One at a time, 8 crystals with the antifluorite structure are calculated with MACE-MPA-0 in MACE until one has a Young's modulus of 121 GPa, within 3 GPa.

Values of volume per atom for the candidates come from earlier calculations and are given below.

| candidate | volume per atom (Å³) |
|---|---|
| Al2Ru | 16.89 |
| Li2Se | 18.45 |
| Mg2Sn | 25.91 |
| Rh2As | 15.54 |
| Ti2Pt | 19.01 |
| In2Au | 25.01 |
| Pt2Si | 15.61 |
| Li2Te | 23.05 |

In earlier results for crystals with the antifluorite structure, the Young's modulus was mostly lower where the volume per atom was larger. This rule, limited to crystals with the antifluorite structure, informs the selection.

Starting with Al2Ru, the result is 88 GPa. The result falls short. Choosing a smaller volume per atom leads to Rh2As (15.54 Å³), which gives 216 GPa. Joining the last two points with a straight line gives a volume per atom near 16.54 Å³. Pt2Si, with 15.61 Å³, is nearest among the rest and gives 134 GPa. The search ended without a match. The results so far and the rule guiding the search put the volume per atom of the wanted crystal between 15.61 Å³ and 16.89 Å³. No untried candidate falls in that range. The closest result was that of Pt2Si, at 134 GPa.